Which of 12 crystals that contain lithium has an electronic permittivity of 5.2, to within 0.1? Candidates are calculated one after another with LDA in Quantum ESPRESSO 7.5. The following table lists the band gap of the candidates, taken from previous calculations.

\begin{tabular}{lrr}
\hline
candidate & structure & band gap (eV) \\
\hline
SrLi2GeS4 & I-42m & 1.85 \\
LiTaO3 & R3c & 3.78 \\
Li2ICl & R-3m & 3.15 \\
Li4HI3 & Pm-3m & 3.36 \\
LiSi2N3 & Cmc2\_1 & 4.97 \\
Li4H3I & Pm-3m & 3.43 \\
LiAlO2 & R-3m & 6.76 \\
LiBr & rock salt & 5.14 \\
LiNbO2 & P6\_3/mmc & 1.68 \\
LiICl2 & R-3m & 1.37 \\
LiF & rock salt & 9.77 \\
LiF & zinc blende & 8.00 \\
\hline
\end{tabular}

For crystals that contain lithium, previous results show a tendency for the electronic permittivity to be lower where the band gap is larger. This is used to guide the search. The first candidate is LiSi2N3, whose electronic permittivity comes out as 4.3. With the value too low, LiTaO3 is chosen next for its smaller band gap of 3.78 eV. The calculation returns 5.2. This lies within the tolerance around the target of 5.2, so this crystal is the one sought. The search required two runs.